## Tuning the band gap of SnO (P4/nmm) by biaxial strain in the (001) plane

The aim is to find the biaxial strain in the (001) plane at which SnO (P4/nmm) has a band gap of 0.16 eV, within 0.02 eV. Method: rVV10 in the unnamed code. The available settings are -2, -1, 0, +1 and +2 %, and no others can be run.

A run at 0 % yields 0.38 eV. The value is above the target. With one run the direction is unknown, so a second run follows at +1 %. It gives 0.49 eV. A straight line through the two latest runs points to about -2.0 %. The run at -2 %, closest to it, gives 0.15 eV. This meets the target of 0.16 eV within the tolerance, and the search ends after three runs.